The density of states near the Fermi level is to be calculated, candidate by candidate, for 12 crystals of space group Ccce until one matches 0.28 states/eV per atom within 0.01 states/eV per atom. All runs use PBE in VASP.

Previous calculations provide the following values of volume per atom for the candidates:

```
candidate  volume per atom (Å³)
In4Pd                      24.7
PtSn4                      24.7
In4Cu                      24.2
In4Ni                      23.5
CuSn4                      24.6
Ag4Bi                      22.0
IrSn4                      23.9
InAg4                      21.1
In4Ag                      26.2
Ag4Sn                      21.1
In4Au                      26.0
Ag4Pd                      19.4
```

Among crystals of space group Ccce, previous calculations indicate that those with a larger volume per atom tend to have a higher density of states near the Fermi level. The search uses this trend.

We start with In4Ag, which gives 0.41 states/eV per atom. To lower the result, the search moves to a smaller volume per atom with Ag4Bi (22.0 Å³), which gives 0.32 states/eV per atom. Drawing a straight line through the last two results suggests a volume per atom near 20.1 Å³. The nearest remaining candidate is Ag4Pd (19.4 Å³), giving 0.29 states/eV per atom. The search concludes with this crystal, which matches the target.